**Volume per atom of CsH (rock salt) as a function of share of Cs replaced by Rb**

The target is a volume per atom of 29.31 Å³ for CsH (rock salt), within 0.20 Å³. To find the share of Cs replaced by Rb that gives it, runs with PBE+D4 in CP2K were made. Runs are restricted to 0, 25, 50, 75 and 100 %, and no intermediate settings can be computed.

With the first setting, 100 %, the value is 26.58 Å³.
A value that is too low, from a first run at an extreme setting, leaves settings on one side only. Next in line was 75 %, which gave 28.02 Å³.
The last two runs, joined by a straight line, point to about 53 %. Taking the nearest setting, 50 %, gives 29.30 Å³.
After three runs, the setting 50 % gives 29.30 Å³, which meets the target.